For Si (diamond), the question is which pressure gives a lattice thermal conductivity at 300 K of 157.62 W/(m K), with a tolerance of 0.30 W/(m K). The runs use PET-OMat-S in UPET. Calculations are available only at 0, 1, 2 and 3 GPa.

Starting at 0 GPa, the result is 150.85 W/(m K). The search began at the end of the range of settings, where the result came out too low. This leaves settings on one side only. With 2 GPa the calculation gives 155.66 W/(m K). A straight line through the last two runs reaches the target at about 2.8 GPa. The nearest available setting is 3 GPa, which gives 157.62 W/(m K). This meets the target of 157.62 W/(m K) within the tolerance, which ends the search.